Here the question is which of 9 crystals of four elements reaches a minimum direct gap of 2.513 eV within 0.100 eV, answered by calculating one candidate at a time with r2SCAN in the unnamed code. From earlier calculations, the formation energy is already known for every candidate. These values are collected below.

```
candidate   structure  formation energy (eV/atom)
HfCd2SnO6        C2/m                      -2.189
Li2TaPO6          R-3                      -2.508
AlGa2InAs4       Amm2                      -0.461
Cd5TeSe3S        Imm2                      -0.722
GaPb2SbO6      P4/mmm                      -1.527
Al4SiSnO10       Amm2                      -2.869
MgCd2HgSe4      I-42m                      -0.806
Zr3SnPb2O9      P-3m1                      -2.599
KLuCdH6          P3m1                      -0.089
```

In earlier results for crystals of four elements, a higher formation energy usually came with a smaller minimum direct gap. Candidates were selected with this in mind. The search opens with AlGa2InAs4, whose minimum direct gap comes out at 0.826 eV. Since the value is below the target, the next choice is GaPb2SbO6, whose formation energy is lower at -1.527 eV/atom. The result is 1.481 eV. Since the value falls short, a candidate with a lower formation energy comes next. That is HfCd2SnO6 (-2.189 eV/atom), which gives 2.459 eV. This matches 2.513 eV within the tolerance, and the search ends with this crystal.